## Which of the crystals that contain potassium has the wanted formation energy?

Here it is shown how one of 10 crystals that contain potassium can be found with a formation energy within 0.100 eV/atom of −2.652 eV/atom. Each calculation is made with PBEsol in VASP 6.6.1 and covers a single candidate.

For each candidate, the volume per atom has been calculated before. The values are as follows.

| candidate | structure | volume per atom (Å³) |
|---|---|---|
| K2Hg2SbP | P-6m2 | 30.8 |
| RbKTa2O6 | C2/m | 16.1 |
| CsKPtC2 | P2/c | 25.8 |
| KLaNb2O6 | I-42m | 12.8 |
| KCNO | Pbcm | 16.0 |
| K2SiF6 | Fm-3m | 14.6 |
| KCdSb | P4/nmm | 31.2 |
| K3LaI6 | Fm-3m | 51.7 |
| K2PdF6 | Fm-3m | 15.5 |
| KLiHgTe2 | I-4m2 | 30.0 |

In earlier results for crystals that contain potassium, crystals with a larger volume per atom mostly showed a higher formation energy. Candidates are therefore picked with this trend in mind.

1. First, K2Hg2SbP is calculated, and a value of −0.294 eV/atom is found.
2. A smaller volume per atom should bring the value down, so KLaNb2O6 is chosen, with 12.8 Å³. Its result is −2.858 eV/atom.
3. A straight line through the last two results puts the target at a volume per atom of about 14.2 Å³. Of the remaining candidates, K2SiF6 comes nearest, with 14.6 Å³, and gives −3.190 eV/atom.
4. The result for K2SiF6 has moved away from the target, against the rule of thumb. So volume per atom is not all that counts, and the search is continued. A larger volume per atom should bring the value up, so RbKTa2O6 is chosen, with 16.1 Å³. Its result is −2.705 eV/atom.

With −2.705 eV/atom, the result for RbKTa2O6 lies within the tolerance, so the search is finished.